Crystals of space group R-3m: locating a target Fermi velocity

Which of 11 crystals of space group R-3m has a Fermi velocity of 4.7 ×10⁵ m/s, within 0.2 ×10⁵ m/s? Candidates are calculated one after another with LDA in SIESTA. The table lists the mean nearest-neighbour distance for each candidate, known from earlier calculations.

```
candidate,mean nearest-neighbour distance (Å)
RuMoN2,2.12
TiCuO2,1.88
IrRu,2.67
CdSnAs2,2.80
Mo2SiC,2.24
In2CN,2.35
TiNbC2,2.17
ZnPbTe2,2.95
VPbO2,2.12
WMo,2.68
W2SiC,2.25
```

Within crystals of space group R-3m, earlier results link a larger mean nearest-neighbour distance to a higher Fermi velocity in most cases, which guides the choice of candidates. The first candidate is IrRu, with a Fermi velocity of 7.2 ×10⁵ m/s. With the result too high, TiNbC2 is chosen for its smaller mean nearest-neighbour distance of 2.17 Å. It returns 6.2 ×10⁵ m/s. Since the result exceeds the target, TiCuO2 follows, its mean nearest-neighbour distance being smaller at 1.88 Å. The result is 3.3 ×10⁵ m/s. The value is below the target. A candidate with a larger mean nearest-neighbour distance, RuMoN2 at 2.12 Å, gives 4.7 ×10⁵ m/s. Here the crystal that was looked for is found, and no further candidates are needed.